Among 13 crystals of space group P3m1 that contain sulfur, one with a band gap of 0.840 eV to within 0.070 eV is sought. Each candidate in turn is calculated with r2SCAN in Quantum ESPRESSO 7.5. Relaxation of the crystal structures had been done with PBEsol before the present calculations.

The following table gives the known mean atomic mass of every candidate.

```
candidate   mean atomic mass (u)
KLiS2                       27.5
MgZnCd2S4                   55.3
ZnCdHgS3                    79.1
MgZn2Cd3S6                  57.1
ZnCd2S3                     64.4
CdHgS2                      94.3
ZnHgS2                      82.5
Cd4HgS5                     81.1
ScCuS2                      43.2
MgBeHgS3                    55.0
ZnSiCS                      34.4
MnHgS2                      79.9
LiAlS2                      24.5
```

Previous results for crystals of space group P3m1 that contain sulfur show mean atomic mass and band gap mostly moving in opposite directions, those with a higher mean atomic mass having a smaller band gap. This guides the selection. MnHgS2 is taken first, with a result of 0.235 eV. This is too low, so a crystal with a lower mean atomic mass comes next: MgZnCd2S4, with a mean atomic mass of 55.3 u. It gives 2.116 eV. A linear estimate from the last two results places the target near a mean atomic mass of 72.0 u. The closest remaining candidate is ZnCdHgS3, at 79.1 u, which yields 0.808 eV. It is thus the crystal that was looked for.